In this part we want to find the biaxial strain in the (001) plane at which the mean nearest-neighbour distance of Sr3Ti2SnO9 (Cmmm) reaches 2.120 Å, within 0.001 Å. To answer this we ran calculations with PBEsol in VASP. Only the settings 0, +0.8, +1.6 and +2.4 % were possible for the runs.

The run at +0.8 % comes out at 2.107 Å. Since stretching a crystal usually moves its atoms apart and our value was too low, it made sense to try +2.4 % next. That run gave 2.120 Å. That is within the tolerance, so the search stops here.